**The volume per atom of Ga2In4As5P (C2) as a function of biaxial strain in the (001) plane**

I sought the biaxial strain in the (001) plane at which the volume per atom of Ga2In4As5P (C2) comes to 27.71 Å³ with a tolerance of 0.03 Å³, running PBE calculations in CP2K at several settings. Calculations are available only at the following settings: -0.75, 0, +0.75 and +1.5 %.

At 0 %, the starting point, the result is 27.33 Å³.

It is known that stretching a crystal usually gives it more volume. With the current value too low, this points me towards +1.5 %, where the result is 27.73 Å³. This meets the target of 27.71 Å³ within the tolerance, which concludes the search.